Searching crystals of space group C2/m for a target maximum atomic spin moment

Which of the 12 crystals of space group C2/m reaches a maximum atomic spin moment of 2.5 μB, within 0.1 μB, follows from calculations with r2SCAN in VASP 6.6.1, run for one candidate at a time. For each candidate, the density of states near the Fermi level is already known from earlier calculations:

```json
[
  {"candidate": "In2Co3Bi2", "DOS within 0.2 eV of the Fermi level (states/eV per atom)": 0.444},
  {"candidate": "FeGe", "DOS within 0.2 eV of the Fermi level (states/eV per atom)": 0.481},
  {"candidate": "CrCo2Se4", "DOS within 0.2 eV of the Fermi level (states/eV per atom)": 0.233},
  {"candidate": "Zr2HfVN4", "DOS within 0.2 eV of the Fermi level (states/eV per atom)": 0.204},
  {"candidate": "MnCo2Se4", "DOS within 0.2 eV of the Fermi level (states/eV per atom)": 0.199},
  {"candidate": "FeCo2Se4", "DOS within 0.2 eV of the Fermi level (states/eV per atom)": 0.496},
  {"candidate": "CoNiRu", "DOS within 0.2 eV of the Fermi level (states/eV per atom)": 1.149},
  {"candidate": "Ni4Pd", "DOS within 0.2 eV of the Fermi level (states/eV per atom)": 1.293},
  {"candidate": "Al2FeRuO6", "DOS within 0.2 eV of the Fermi level (states/eV per atom)": 0.352},
  {"candidate": "Sc2FeRuO6", "DOS within 0.2 eV of the Fermi level (states/eV per atom)": 0.255},
  {"candidate": "Ti3Se4", "DOS within 0.2 eV of the Fermi level (states/eV per atom)": 0.568},
  {"candidate": "FeRuBi2O6", "DOS within 0.2 eV of the Fermi level (states/eV per atom)": 0.305}
]
```

In earlier results for crystals of space group C2/m, the maximum atomic spin moment is mostly smaller when the density of states near the Fermi level is higher. The candidates are chosen with this in mind.

1. A calculation for CrCo2Se4, the first candidate, gives a maximum atomic spin moment of 3.3 μB.
2. Since the value lies above the target, the search picks FeGe, whose density of states near the Fermi level of 0.481 states/eV per atom is higher. It gives 2.5 μB.

With this match, the search concludes after two runs.